This page records a search among 9 crystals that contain magnesium for an elastic constant C11 of 344.24 GPa (tolerance 10.00 GPa). Each candidate was calculated individually with PET-MAD-S 1.6 as implemented in UPET 0.3.1.

Earlier calculations provide the mean nearest-neighbour distance for every candidate, as given in the following table.

```
candidate,mean nearest-neighbour distance (Å)
MgSiO3 (R-3),1.8101
Mg3Zn3Te5Se (P3m1),2.6583
MgSn2As2 (R-3m),2.7762
MgSnO3 (cubic perovskite),2.1547
Mg2InAgSe4 (I-42m),2.5886
MgBeCd2Te4 (P3m1),2.6778
LiMgAgSn (F-43m),2.8910
Mg3ZnTe3Se (R3m),2.6603
SrMgCl4 (R-3m),2.6880
```

Earlier results for crystals that contain magnesium show that those with a larger mean nearest-neighbour distance mostly have a lower elastic constant C11. This tendency guides the choice of the next candidate. The value obtained for Mg2InAgSe4, the starting candidate, is 58.73 GPa. The next candidate is MgSiO3, selected for its smaller mean nearest-neighbour distance of 1.8101 Å, since the previous value was too low. Its result is 450.16 GPa. To lower the result, a candidate with a larger mean nearest-neighbour distance is needed. MgSnO3, at 2.1547 Å, gives 348.64 GPa. This crystal meets the target within the tolerance and is the one sought.